**Screening chlorine-doped crystals for a target change in volume per atom**

We search 9 chlorine-doped crystals for one with a change in volume per atom of -1.05 % (to within 0.20 %), calculating candidates one by one with MACE-MPA-0+D3(BJ) in MACE. From earlier calculations, the candidates have the following values of distance to the site's neighbours.

```
candidate  crystal structure                      defect  mean distance to neighbours (Å)
Mo2SBr2                 Cmcm  Cl-doped, cell of 30 atoms                            2.518
LuScSi2O7                 C2  Cl-doped, cell of 33 atoms                            2.050
Mo2Se3S                 P3m1  Cl-doped, cell of 24 atoms                            2.530
MnPbI4                  R-3m  Cl-doped, cell of 24 atoms                            2.664
Pt2Sn3S10               C2/m  Cl-doped, cell of 45 atoms                            2.737
ZrTi3O8                   Cm  Cl-doped, cell of 36 atoms                            2.515
ZnS              zinc blende  Cl-doped, cell of 32 atoms                            2.543
SnO2                P4_2/mnm  Cl-doped, cell of 48 atoms                            2.431
Sb2TeSe                 P3m1  Cl-doped, cell of 36 atoms                            2.964
```

Earlier results for chlorine-doped crystals show that those with a larger distance to the site's neighbours mostly have a smaller change in volume per atom, which guides our choice among them. Our first calculation, for Cl-doped LuScSi2O7, yields 3.33 %. The result is above the target. Next is Cl-doped MnPbI4, with a larger distance to the site's neighbours of 2.664 Å, giving -1.52 %. A straight line through the last two results puts the target at a distance to the site's neighbours of about 2.604 Å. The closest remaining candidate is Cl-doped ZnS (2.543 Å), which gives 0.44 %. No crystal matching the target of -1.05 % was found. Following the search rule, the results point to a distance to the site's neighbours between 2.543 Å and 2.664 Å, yet no untried candidate lies in that interval. The closest result was for Cl-doped MnPbI4, at -1.52 %.